Among 14 crystals that contain caesium, we look for one with a volume per atom of 36.14 Å³, to within 1.00 Å³. Candidates are calculated one after another with PBEsol in Quantum ESPRESSO. For each candidate, the mean atomic mass is already available:

```
candidate    structure  mean atomic mass (u)
Cs2AgAsBr6      P4/mmm                  92.8
Cs3KPb2O6           Pm                  79.0
CsRbICl           P4mm                  95.2
Cs2GePbBr6       Fm-3m                 102.5
CsKH2F4           I422                  31.3
Cs2LiScCl6        R-3m                  53.0
CsRb2I3          P-3m1                 114.1
CsPbI3            Amm2                 144.2
CsRbTiF6          P3m1                  42.2
Cs3BiCl6         Fm-3m                  82.0
CsRbCl2          P-3m1                  72.3
Cs4HfPbCl12       R-3m                  74.6
CsH          CsCl type                  67.0
CsRbSb2O6        Fm-3m                  55.8
```

Within crystals that contain caesium, earlier results show that candidates with a higher mean atomic mass mostly have a larger volume per atom. The next candidate is chosen accordingly.

1. The first candidate is Cs2AgAsBr6. Its volume per atom comes out at 31.68 Å³.
2. To raise the result, Cs2GePbBr6 is taken next, with a higher mean atomic mass of 102.5 u. It gives 36.37 Å³.

The result is within the tolerance, so this is the crystal that was looked for.